I searched for the share of Ni replaced by Pd at which the density of states near the Fermi level of FeNiPt (Cm) is 0.793 states/eV per atom, give or take 0.009 states/eV per atom, using PBE in the unnamed code. Keep in mind that the calculations can only be done at 0, 25, 50, 75 and 100 %.

The first run, at 75 %, gave 0.880 states/eV per atom. Too high, but with only one run I couldn't tell which way to move. A second run at 100 % gave 0.795 states/eV per atom. With that, the target of 0.793 states/eV per atom is met within the tolerance, and the search is done.